The task is to find, among 14 crystals that contain germanium, a crystal whose band gap is 0.691 eV within 0.080 eV. Each candidate is calculated in turn with r2SCAN+rVV10, using VASP. Before these calculations, all structures were relaxed with a different method, PBEsol.

For all candidates, the mean atomic mass is known in advance:

| candidate | structure | mean atomic mass (u) |
|---|---|---|
| Co2Ag2SiGe3 | Pm | 72 |
| TiNiGe | half-Heusler | 60 |
| SiGe2Pb | P3m1 | 95 |
| HfTiGe2 | Amm2 | 93 |
| ZrTiGe2 | P-6m2 | 71 |
| NbWSi3Ge | Pm | 72 |
| Si6GeC5 | R3 | 25 |
| Ti3GeO8 | P2 | 29 |
| Si5GeC6 | P3m1 | 24 |
| SiGe7 | P3m1 | 67 |
| Zr4GeO10 | I4/mmm | 40 |
| Si9Ge | R3m | 33 |
| Li4Al2Ga4GeSn | Cm | 46 |
| TiGe3O8 | P2/m | 33 |

Among crystals that contain germanium, a higher mean atomic mass mostly goes with a smaller band gap, as earlier results show. The search uses this to pick candidates. First comes SiGe7, whose band gap is 0.345 eV. Below the target: the next choice is TiNiGe, with a lower mean atomic mass of 60 u, giving 0.731 eV. This is the crystal sought. It was found after two runs.